Selecting from crystals that contain hafnium a crystal with a wanted volume per atom

Exercise: which of 9 crystals that contain hafnium has a volume per atom of 16.8 Å³, within 0.3 Å³? The volume per atom is calculated with PBE in GPAW, one candidate at a time. Each candidate's mean atomic mass is available from the start:

```json
[
  {"candidate": "HfWTe8 (P422)", "mean atomic mass (u)": 138},
  {"candidate": "HfTiSi2 (Pmc2_1)", "mean atomic mass (u)": 71},
  {"candidate": "ScHf3Al2Ga2 (C2/m)", "mean atomic mass (u)": 97},
  {"candidate": "HfWC2 (P-6m2)", "mean atomic mass (u)": 97},
  {"candidate": "HfTi2NbN4 (P2/m)", "mean atomic mass (u)": 53},
  {"candidate": "Hf2TiMoSi2 (P2_1/m)", "mean atomic mass (u)": 93},
  {"candidate": "HfTiH2 (Pm)", "mean atomic mass (u)": 57},
  {"candidate": "Sr2HfGeO6 (Fm-3m)", "mean atomic mass (u)": 52},
  {"candidate": "HfTaSi2 (Pmmm)", "mean atomic mass (u)": 104}
]
```

Earlier results for crystals that contain hafnium show mean atomic mass and volume per atom mostly rising together: a higher mean atomic mass, a larger volume per atom. The next candidate is chosen accordingly.

1. The search begins with Sr2HfGeO6, giving 12.8 Å³.
2. Too low, so the next pick has a higher mean atomic mass: HfTiSi2, 71 u, giving 16.2 Å³.
3. This is too low, so a crystal with a higher mean atomic mass comes next: Hf2TiMoSi2, with a mean atomic mass of 93 u. It gives 17.0 Å³.

The search ends here: this crystal is the one sought, after three runs.